At which pressure does the density of Mg6Sb3As (R-3m) come to 3.67 g/cm³, within 0.01 g/cm³? We answer this with PBEsol calculations in VASP 6.6.1. Calculations can be run at 0, 1, 2, 3 and 4 GPa and at no other settings.

Starting at 3 GPa gives 3.78 g/cm³. It is known that pressure raises the density. With the value too high, the next setting is 1 GPa, and it gives 3.64 g/cm³. The target is bracketed by 1 GPa and 3 GPa. At 2 GPa, between them, the result is 3.71 g/cm³. Outcome: no suitable setting. The results for the neighbours 1 GPa and 2 GPa enclose 3.67 g/cm³, both outside the tolerance. 1 GPa is closest, giving 3.64 g/cm³. The line through both results meets the target at roughly 1.4 GPa.